# Finding the strain along [1-100] under uniaxial stress that gives Ga3InP4 (R3m) a chosen density

Using VASP with PBE, we search for the strain along [1-100] under uniaxial stress at which Ga3InP4 (R3m) reaches a density of 4.224 g/cm³, within 0.005 g/cm³. Calculations are available only at the following settings: -2.4, -1.2, 0, +1.2 and +2.4 %.

At −2.4 %, the first calculation gives 4.241 g/cm³. The value so far is too high. Since stretching a crystal usually lowers its density, the next setting should lie on the side this indicates, so we try −1.2 %. It gives 4.214 g/cm³. Since −2.4 % and −1.2 % are adjacent settings and their results bracket 4.224 g/cm³ without either being close enough, no setting satisfies the target. The best we can do is −1.2 %, which gives 4.214 g/cm³. A straight line through the two results crosses the target near −1.6 %.